The question is which of 10 point defects in crystals that contain tin has a substitution energy of 1.2 eV, within 0.1 eV. I calculate the substitution energy for one candidate at a time with SevenNet-l3i5 in SevenNet 0.13.0.

For each candidate the change in volume per atom is available from earlier calculations and is listed here.

| candidate | crystal structure | defect | change in volume (%) |
|---|---|---|---|
| HfSnO4 | Cmmm | N-doped, cell of 24 atoms | 0.91 |
| Si4GeSnC4 | Cm | In-doped, cell of 30 atoms | 2.58 |
| SiGeSn2 | P3m1 | As-doped, cell of 32 atoms | 0.62 |
| GeSn | P3m1 | Sb-doped, cell of 24 atoms | 2.22 |
| SiGe2Sn3N8 | Imm2 | Ga-doped, cell of 28 atoms | −0.21 |
| SnC | rock salt | Li-doped, cell of 32 atoms | −1.19 |
| TiSnO4 | I-4m2 | In-doped, cell of 30 atoms | 1.02 |
| SiGe6Sn | P3m1 | Al-doped, cell of 32 atoms | 0.65 |
| SnPb2Se3 | P-3m1 | Bi-doped, cell of 24 atoms | 0.61 |
| ScAuSn | half-Heusler | Sb-doped, cell of 24 atoms | 0.05 |

Earlier results for point defects in crystals that contain tin show that those with a larger change in volume per atom mostly have a higher substitution energy. I use this to guide the choice of the next candidate.

Run 1: Al-doped SiGe6Sn, with a substitution energy of 0.0 eV. The value is below the target. I move to In-doped TiSnO4, whose change in volume per atom is larger (1.02 %), and obtain 1.2 eV. The result is close enough to 1.2 eV, so this crystal is my answer.